The task is to find which of 14 crystals of four elements has a Debye temperature of 532.0 K, within 10.0 K. The Debye temperature is calculated for one candidate at a time, with SevenNet-l3i5 in SevenNet.

Earlier calculations supply the volume per atom. The table gives it for every candidate.

| candidate | volume per atom (Å³) |
|---|---|
| Mg2ZnSiO5 (Cmme) | 10.8 |
| Eu3In2O5F2 (I4/mmm) | 15.9 |
| ZrCdCu2Se4 (I-42m) | 25.4 |
| Al4CdSnO8 (C2/m) | 11.5 |
| TaNbW5Mo (R3m) | 16.5 |
| NbWSi3C5 (P3m1) | 11.6 |
| HfZn4SnO8 (P2/m) | 12.1 |
| Zr5AlSiC3 (R3m) | 16.2 |
| Y2AlRe2Sb (Amm2) | 21.3 |
| Sc4ZnCdO8 (F-43m) | 12.8 |
| Cu2HgSiO4 (Pmn2_1) | 12.6 |
| Zr2Hf2C3N (R-3m) | 12.7 |
| Zr3Co3SiGe2 (P-6) | 15.3 |
| LiTa2AuO6 (R3) | 12.0 |

The candidates are crystals of four elements. For such crystals of four elements, earlier results link a larger volume per atom with a lower Debye temperature in most cases. The choice relies on this link. The first candidate is ZrCdCu2Se4. Its Debye temperature comes out at 166.0 K. That is too low. The next candidate has a smaller volume per atom. It is Zr2Hf2C3N, with a volume per atom of 12.7 Å³. It gives 537.8 K. This is the crystal sought. The search is complete.